r2SCAN+D3(BJ)-ATM calculations in the unnamed code are run on 11 crystals of two elements, one at a time, until one shows a refractive index of 2.63 within 0.03.

The band gap of every candidate is known from earlier calculations and listed below.

| candidate | band gap (eV) |
|---|---|
| TiO2 (I4_1/amd) | 2.52 |
| GeC (P6_3mc) | 2.44 |
| ZnTe (zinc blende) | 1.86 |
| CdS (wurtzite) | 1.66 |
| TiO2 (rutile) | 2.23 |
| SiO2 (P3_221) | 6.67 |
| AlP (zinc blende) | 1.91 |
| BeTe (zinc blende) | 2.34 |
| SnO2 (P3_221) | 2.32 |
| SiS2 (P3_221) | 2.79 |
| AlN (rock salt) | 5.60 |

Among crystals of two elements, a larger band gap has mostly gone with a lower refractive index in earlier results, and the search uses this.

ZnTe is calculated first and gives 2.80.

The result lies above the target. A crystal with a larger band gap comes next, TiO2 (I4_1/amd) (2.52 eV), and gives 2.45.

By a linear estimate, the target corresponds to a band gap of about 2.18 eV. The next candidate is TiO2 (rutile), nearest at 2.23 eV, which gives 2.64.

That matches the target of 2.63, and the search among the crystals stops here.